Among 13 crystals that contain strontium, which one has an effective hole mass of 1.866 mₑ (within 0.040 mₑ)? We compute candidates singly with PBE in VASP 6.6.1. Earlier calculations give the band gap of each candidate, as the following table lists.

```
candidate   structure  band gap (eV)
Sr2TaBiO6        Pmm2          1.892
BaSrTi2O6         R3m          2.353
Sr2SeO           R-3m          1.998
Sr3Zr2SnO9     P4/mmm          2.699
SrAl2SnO6        Imm2          1.289
SrCaGe           Pnma          0.453
Sr2ZrHfO6       Fm-3m          3.497
SrZnTeO          Cmcm          1.353
Sr2CaO3         P-3m1          3.326
Sr2Zr2Se5O       Amm2          0.357
SrPbS2O8       Pmc2_1          4.328
BaSrHfSnO6       R-3m          2.735
Sr3CaSe4         Cmmm          2.179
```

For crystals that contain strontium, earlier results link a larger band gap mostly to a larger effective hole mass. We pick candidates with this in mind.

We start with Sr3Zr2SnO9, which gives 1.372 mₑ. That is too low, so we take a crystal with a larger band gap: Sr2ZrHfO6, with 3.497 eV. It gives 1.278 mₑ. This result for Sr2ZrHfO6 departs from the target despite its band gap, so the rule of thumb has limits. The search goes on. Since the value is too low, we choose SrPbS2O8, with a larger band gap of 4.328 eV, and obtain 1.843 mₑ. This meets the target 1.866 mₑ, so this crystal is the one we look for. The search ends after three runs.